This protocol describes a search for the biaxial strain in the (111) plane at which the minimum direct gap of CuI (zinc blende) equals 0.990 eV within 0.006 eV. All runs use PBE in GPAW. For this question, only the settings -2, -1, 0, +1 and +2 % are open to us in the runs.

At 0 %, the first calculation gives 1.079 eV.

This is too high, and one point alone does not tell us which way to move. The second run, at -1 %, gives 1.101 eV.

Since the result moved away from the target, we switch sides and run at +1 %, which yields 1.034 eV.

Drawing a straight line through the last two results, we expect the target near +2.3 %. The closest setting we can use is +2 %. It gives 0.991 eV.

With this, the target of 0.990 eV is met within the tolerance, and the search stops.